Search among crystals with the zinc-blende structure for a target volume per atom

Target: a volume per atom of 10.04 Å³ (within 1.00 Å³) among 14 crystals with the zinc-blende structure. Candidates are calculated one at a time with HF using VASP 6.6.1. Known values of mean atomic mass for all candidates:

```
candidate  mean atomic mass (u)
BeTe                         68
GaAs                         72
SnSe                         99
HgS                         116
GaP                          50
MgS                          28
CdTe                        120
CdS                          72
ZnS                          49
InP                          73
HgTe                        164
SiC                          20
BP                           21
MgO                          20
```

The candidates are crystals with the zinc-blende structure. Earlier results for crystals with the zinc-blende structure indicate that a higher mean atomic mass mostly comes with a larger volume per atom, and this guides which candidate is tried.

Starting with InP, the calculated volume per atom is 26.58 Å³.

The next candidate, SiC, has a lower mean atomic mass of 20 u and gives 10.35 Å³.

The search stops here, since this crystal meets the target. Total: two runs.